Candidates come from a set of 12 crystals of four elements, and TPSS calculations in VASP 6.6.1 give the effective electron mass of each in turn until one reaches 0.12 mₑ, within 0.03 mₑ. Before these calculations, we relax all crystal structures with LDA. For each candidate, earlier calculations supply the band gap, shown in the table that follows.

| candidate | band gap (eV) |
|---|---|
| AlGa2InO6 (R3) | 3.056 |
| Li2MoSnO6 (R-3) | 2.562 |
| BaSrHf2O6 (Fm-3m) | 3.839 |
| Sr2TiSnO6 (P4mm) | 3.275 |
| La2GaInO6 (R-3) | 3.851 |
| Sc2GaIn2N5 (R3m) | 1.867 |
| Mg3Cd4HgSe8 (Pm) | 1.117 |
| AlGaIn2O6 (R3) | 2.532 |
| SiGeSnO6 (P2) | 3.360 |
| HfSiGeO6 (P2) | 4.952 |
| ZrSiGeO6 (P2) | 5.061 |
| In2SiGeO7 (Cm) | 2.910 |

The search draws on earlier results for crystals of four elements, which show that a larger band gap mostly comes with a larger effective electron mass.

A calculation on HfSiGeO6 opens the search and returns 0.65 mₑ. The result lies above the target. We move to a smaller band gap and take BaSrHf2O6 (3.839 eV), which yields 0.44 mₑ. We next calculate Sc2GaIn2N5, whose band gap of 1.867 eV lies nearest to the estimate of about 2.143 eV from a straight line through the last two results. It gives 0.50 mₑ. The result for Sc2GaIn2N5 moves away from the target, against the rule of thumb, so the band gap does not decide the outcome alone. The search continues. To bring the result down toward the target, we choose a smaller band gap: Mg3Cd4HgSe8 with 1.117 eV, giving 0.12 mₑ. This crystal matches the target of 0.12 mₑ, so no further candidate is needed.